# Choice of biaxial strain in the (001) plane for a target band gap of HfTi3O8 (C222)

We search for the biaxial strain in the (001) plane that brings the band gap of HfTi3O8 (C222) to 2.20 eV, within 0.01 eV, using PBE calculations in Quantum ESPRESSO. The calculations use structures relaxed with PBEsol. Only the settings -3, -2, -1 and 0 % are accessible to the calculations.

Starting at 0 %, the result is 2.33 eV. With the value of the first run too high at the extreme setting, the search can proceed in one direction only. It continues with −2 %, giving 2.25 eV. The last two runs, joined by a straight line, point to about −3.2 %. The nearest setting, −3 %, gives 2.20 eV. This lies within the tolerance, and the search is complete.